At which biaxial strain in the (0001) plane does Ti4AlGeC2 (P-6m2) reach a density of 4.607 g/cm³, within 0.010 g/cm³? I worked this out with PBE calculations in Quantum ESPRESSO. For the setting itself, the options are limited to -1.2, 0, +1.2 and +2.4 %.

At -1.2 %, the first result was 4.858 g/cm³.

With the current value too high, and given that stretching a crystal usually lowers its density, the sensible next step was 0 %. It produced 4.771 g/cm³.

A straight line through the last two runs reaches the target at about +2.3 %. The nearest setting available is +2.4 %, which gave 4.604 g/cm³.

This lands close enough to the target of 4.607 g/cm³, and the search ended after three runs.